Out of 9 crystals that contain hafnium, the search looks for one with a minimum direct gap of 2.84 eV ± 0.10 eV. Each candidate is calculated in turn with evGW0@r2SCAN in VASP. All calculations start from structures previously relaxed with r2SCAN.

The candidates and their known mean atomic mass are as follows.

```
candidate,mean atomic mass (u)
Ba2ZrHfO6 (P4/mmm),64
Li2HfF6 (P-31m),34
HfInAu (half-Heusler),163
Zr3HfO8 (R-3m),48
HfPbO3 (cubic perovskite),87
BaHfAl2O6 (P4/mmm),47
HfO2 (Pnma),70
Ca3HfSnO7 (I4mm),44
ZrHfPb2O6 (P4/mmm),78
```

Earlier results for crystals that contain hafnium show that those with a higher mean atomic mass mostly have a smaller minimum direct gap. This guides the choice of the next candidate. The first calculation, for Li2HfF6, yields 12.67 eV. The value is above the target. Next comes a crystal with a higher mean atomic mass: HfInAu, at 163 u. Its result is 1.32 eV. Since the result is below target, HfPbO3 is chosen for its lower mean atomic mass of 87 u. It gives 3.22 eV. The search ended without a match. Taken together, the results so far and the search rule place the wanted crystal at a mean atomic mass between 87 u and 163 u, but none of the untried candidates falls in that range. The closest result was that of HfPbO3, at 3.22 eV.